Among 8 crystals that contain lutetium, we want the one that reaches a minimum direct gap of 6.40 eV, within 0.10 eV. We compute the minimum direct gap with HSE03 in the unnamed code, one crystal after another. We take the crystal structures as relaxed beforehand with r2SCAN, and compute everything here on top of them. We already know the mean atomic mass of every candidate, so we list it here:

\begin{tabular}{lr}
\hline
candidate & mean atomic mass (u) \\
\hline
LuInSi2O7 (C2) & 42 \\
LuScSi2O7 (C2) & 35 \\
LuYSi2O7 (C2) & 39 \\
LaLuIn2O6 (I-42m) & 64 \\
LaLuSc2O6 (I-42m) & 50 \\
LaLuY2O6 (I-42m) & 59 \\
Lu3YNi4Sb4 (P-43m) & 111 \\
LaLuGa2O6 (I-42m) & 55 \\
\hline
\end{tabular}

If we look at earlier results for crystals that contain lutetium, a higher mean atomic mass mostly comes with a smaller minimum direct gap. We choose the next candidate with that in mind.

Our first calculation, for LaLuY2O6, gives a minimum direct gap of 4.01 eV.

That is too low, so we pick a crystal with a lower mean atomic mass: LuScSi2O7, at 35 u, which gives 6.44 eV.

So this is the crystal we are looking for, and we stop after two runs.